Selecting among crystals that contain boron by formation energy

The search covers 15 crystals that contain boron and stops at one whose formation energy is -0.36 eV/atom, within 0.04 eV/atom. Calculations use r2SCAN+rVV10 in VASP 6.6.1, one candidate per run.

For all candidates, the mean atomic mass is known beforehand:

```
candidate  structure  mean atomic mass (u)
AlBAsN          P3m1                 31.68
GaB5SbN5        P3m1                 26.30
InBSbN          P3m1                 65.35
AlGa2BN4        P3m1                 29.16
Al3B3PN5        P3m1                 17.87
AlBN2           Pmm2                 16.45
InBN2           Aem2                 38.41
AlBN2          P-62m                 16.45
B2AsN           C2/m                 27.64
In3B3PN5        P3m1                 39.82
Ga3B3PN5        P3m1                 28.55
ScBP2          P-3m1                 29.43
B2O3          P3_121                 13.92
AlB2N3          Cmcm                 15.10
InB3N4          Imm2                 25.41
```

Among crystals that contain boron, a higher mean atomic mass mostly goes with a higher formation energy, according to earlier results. This guides the choice of candidates.

The first run, for AlBN2 (P-62m), yields a formation energy of -1.12 eV/atom.

To raise the result, the search moves to a higher mean atomic mass, choosing AlBAsN (31.68 u). Its result is -0.35 eV/atom.

The value meets the target -0.36 eV/atom within the tolerance, so this crystal is the result of the search.